# Finding the biaxial strain in the (001) plane that gives Sc3InN4 (C2/m) the wanted minimum direct gap

At which biaxial strain in the (001) plane does the minimum direct gap of Sc3InN4 (C2/m) reach 1.839 eV, within 0.005 eV? To answer this, we ran SCAN calculations in VASP. All geometries were relaxed with PBEsol first, and the values here were calculated on those. Keep in mind that results exist only at -1, 0, +1 and +2 %.

At 0 %, the first result is 1.794 eV. That is too low, and one run doesn't show which way to go, so a second run follows at +1 %. It gives 1.760 eV. Going by a straight line through the last two runs, the target should be at about −1.3 %. Running at the nearest setting, −1 %, gives 1.839 eV. That counts as a match for the target, and the search ends here after three runs.